The volume per atom of 14 crystals that contain molybdenum is calculated one candidate at a time, with r2SCAN in VASP, until one reaches 13.87 Å³ within 0.20 Å³.

The candidates and their known mean atomic mass are as follows.

```json
[
  {"candidate": "TiMoSi4 (P2_1/m)", "mean atomic mass (u)": 42.69},
  {"candidate": "ZrNb2Mo3N6 (P3m1)", "mean atomic mass (u)": 54.08},
  {"candidate": "NaMoO3F (P2_1/m)", "mean atomic mass (u)": 30.99},
  {"candidate": "HfAlGaMoO8 (Cm)", "mean atomic mass (u)": 41.59},
  {"candidate": "MoB2 (P6/mmm)", "mean atomic mass (u)": 39.19},
  {"candidate": "Mo3AsP2 (R32)", "mean atomic mass (u)": 70.79},
  {"candidate": "TiMoCN (P4mm)", "mean atomic mass (u)": 42.46},
  {"candidate": "Re2MoO9 (P4/mmm)", "mean atomic mass (u)": 51.03},
  {"candidate": "HfTiMo2Si8 (P2)", "mean atomic mass (u)": 53.58},
  {"candidate": "CuMo (R-3m)", "mean atomic mass (u)": 79.75},
  {"candidate": "Al2NiMo (Heusler)", "mean atomic mass (u)": 52.15},
  {"candidate": "TiTaW5Mo (R3m)", "mean atomic mass (u)": 155.50},
  {"candidate": "V3Mo (Fm-3m)", "mean atomic mass (u)": 62.19},
  {"candidate": "TiMoC2 (R-3m)", "mean atomic mass (u)": 41.96}
]
```

The choice is guided by earlier results for crystals that contain molybdenum: a higher mean atomic mass usually comes with a larger volume per atom.

The first candidate is ZrNb2Mo3N6, with a volume per atom of 10.63 Å³.

The result lies below the target, so CuMo is tried next, as its mean atomic mass is higher (79.75 u). It gives 13.92 Å³.

The result is within the tolerance. This crystal is the one sought, found after two runs.